I looked for the strain along a shortest lattice vector under uniaxial stress at which W3Se2S4 (single layer) has a band gap of 2.275 eV, allowing 0.010 eV either way, and used GFN1-xTB in tblite for every run. The settings are limited to -3, -1.5, 0, +1.5 and +3 %, so any run has to use one of them.

The search began at 0 %, with a result of 2.132 eV. The value is too low, and one run alone does not show the direction. A second run at -1.5 % gave 2.237 eV. The last step went the right way but not far enough, so I went on to -3 %. It gave 2.270 eV. Since this lies within the tolerance, no further runs were needed. The search took three runs in total.